# Pressure needed for a given mean nearest-neighbour distance in NiCu2Sn (F-43m)

Question: at which pressure does the mean nearest-neighbour distance of NiCu2Sn (F-43m) reach 2.60 Å, within 0.01 Å? Calculations with PBE in GPAW answer it. Runs are possible only at the following settings: 0, 5, 10 and 15 GPa.

Starting at 0 GPa, the result is 2.63 Å. So far the value is too high, and pressure usually brings the atoms closer together. Hence the next run uses 5 GPa. Result: 2.60 Å. This matches the target of 2.60 Å within the tolerance, so the search ends after two runs.